Which of the elemental crystals has the wanted elastic constant C44

Among 13 elemental crystals, a crystal with an elastic constant C44 of 53 GPa, within 3 GPa, is sought. Each elastic constant C44 comes from a PBE+D3(BJ) calculation in GPAW, done one candidate after another.

Values of the mean nearest-neighbour distance from earlier calculations are collected below for all candidates.

```json
[
  {"candidate": "Ge (Pm-3m)", "mean nearest-neighbour distance (Å)": 2.68},
  {"candidate": "Te (P3_121)", "mean nearest-neighbour distance (Å)": 2.91},
  {"candidate": "S (P3_121)", "mean nearest-neighbour distance (Å)": 2.09},
  {"candidate": "Sb (Pm-3m)", "mean nearest-neighbour distance (Å)": 3.05},
  {"candidate": "Bi (Pm-3m)", "mean nearest-neighbour distance (Å)": 3.23},
  {"candidate": "Au (bcc)", "mean nearest-neighbour distance (Å)": 2.83},
  {"candidate": "As (R-3m)", "mean nearest-neighbour distance (Å)": 2.54},
  {"candidate": "Au (fcc)", "mean nearest-neighbour distance (Å)": 2.91},
  {"candidate": "Ag (fcc)", "mean nearest-neighbour distance (Å)": 2.88},
  {"candidate": "Al (fcc)", "mean nearest-neighbour distance (Å)": 2.82},
  {"candidate": "Cu (fcc)", "mean nearest-neighbour distance (Å)": 2.53},
  {"candidate": "Te (Pm-3m)", "mean nearest-neighbour distance (Å)": 3.15},
  {"candidate": "Mg (bcc)", "mean nearest-neighbour distance (Å)": 3.04}
]
```

Guiding the choice here is a trend from earlier results for elemental crystals, in which a larger mean nearest-neighbour distance mostly comes with a lower elastic constant C44.

The first candidate is Cu, with an elastic constant C44 of 96 GPa. Mg follows, as its mean nearest-neighbour distance of 3.04 Å is larger and the last result was too high. The result is 36 GPa. Ag follows, as its mean nearest-neighbour distance of 2.88 Å is smaller and the last result was too low. The result is 53 GPa. The search is complete, since this crystal's result is within the tolerance.